For FeTe2 (Pnnm), the share of Te replaced by Se is sought that gives a lattice parameter c of 3.84 Å, with a tolerance of 0.01 Å. All runs use PET-OMat-S in UPET. Only the settings 0, 25, 50, 75 and 100 % are available for the calculations.

First setting: 25 %. Result: 3.79 Å. This is too low. As the direction is not yet known, a second run is made at 75 %, giving 3.66 Å. Drawing a straight line through the two latest results puts the target near 6 %, so the next run is at 0 %. It gives 3.84 Å. With this result inside the tolerance, the search is concluded.